The task is to pick from 14 crystals that contain bismuth the one whose volume per atom comes within 0.8 Å³ of 17.3 Å³. Calculations with PBE in VASP are run for one candidate at a time.

The mean atomic mass is already known for every candidate and is listed in the table below.

| candidate | mean atomic mass (u) |
|---|---|
| ZnCdBi4S8 (I-4) | 91 |
| Mg3Bi2 (P-3m1) | 98 |
| Na2BiSbTeS3 (Cm) | 75 |
| Rb2NiBi2 (Cmcm) | 130 |
| Zn6InBi (R-3m) | 90 |
| LiBiSe2 (R-3m) | 93 |
| CaBi2O4 (Imma) | 75 |
| CuBiS2 (Pnma) | 84 |
| Bi2Sb2Te3Se3 (Cm) | 128 |
| TaSn2BiO6 (R-3) | 72 |
| VSi2BiS2 (P4mm) | 63 |
| AuBiSeS (R3m) | 129 |
| K6FeBi5 (Pmmn) | 111 |
| VCrPd3Bi4 (P6_3/mmc) | 140 |

The search is guided by a trend seen in earlier results for crystals that contain bismuth. In these, the ones with a higher mean atomic mass mostly have a larger volume per atom as well.

First we calculate Na2BiSbTeS3 and obtain a volume per atom of 26.1 Å³.

Since the result is too high, we choose VSi2BiS2, whose mean atomic mass of 63 u is lower. The calculation gives 17.8 Å³.

The result meets the condition, so this is the crystal sought, found after two runs.